**TiRh (P4/mmm): finding the shear strain between [100] and [001] that gives the wanted mean nearest-neighbour distance**

Question: at which shear strain between [100] and [001] does the mean nearest-neighbour distance of TiRh (P4/mmm) reach 2.605 Å, within 0.002 Å? Calculations with LDA in Quantum ESPRESSO 7.5 are used to find out. We can set up runs at 0, +1.5, +3 and +4.5 % and at no other setting.

Run 1, at 0 %, yields 2.647 Å. First run used the outermost setting, and the value was too high. That leaves settings on one side only. Next: +3 %, which gives 2.620 Å.

The last two runs, joined by a straight line, put the target near +4.7 %. Next is +4.5 %, the nearest available, with 2.606 Å. This meets the target of 2.605 Å. Search ends.